Using SevenNet at the SevenNet-0 level, we looked for a crystal among 10 crystals that contain ruthenium whose mean nearest-neighbour distance is 2.09 Å, within 0.02 Å, one calculation at a time.

For all candidates the mean atomic mass is already available:

\begin{tabular}{lr}
\hline
candidate & mean atomic mass (u) \\
\hline
BaRu2PbO6 (P4/mmm) & 64.27 \\
RuMoSi4 (P4/mmm) & 51.56 \\
TiCo2RuSi4 (R-3m) & 47.39 \\
Co6Cu5Ru3 (P3m1) & 69.61 \\
CoPdRu2Si2 (P-6m2) & 70.61 \\
TaMnAlRu (F-43m) & 90.98 \\
Ca2YRuO6 (C2/m) & 36.61 \\
Ti4AlRu5 (P4/mmm) & 72.38 \\
BaSrRuSnO6 (I-4) & 54.07 \\
Sc3RuC4 (Immm) & 35.50 \\
\hline
\end{tabular}

For crystals that contain ruthenium, earlier results show that a higher mean atomic mass mostly goes with a larger mean nearest-neighbour distance. The choice of candidate follows this. We began with Ti4AlRu5, which gives 2.62 Å. Too high. A lower mean atomic mass should help, so Sc3RuC4 (35.50 u) comes next, giving 1.89 Å. A straight line through the last two results puts the target at a mean atomic mass of about 45.60 u. Of those left, TiCo2RuSi4 comes nearest (47.39 u), and it gives 2.41 Å. A linear estimate from the last two points suggests a mean atomic mass near 40.07 u. The closest remaining candidate is Ca2YRuO6, at 36.61 u, giving 2.08 Å. This crystal matches the target of 2.09 Å, and the search stops.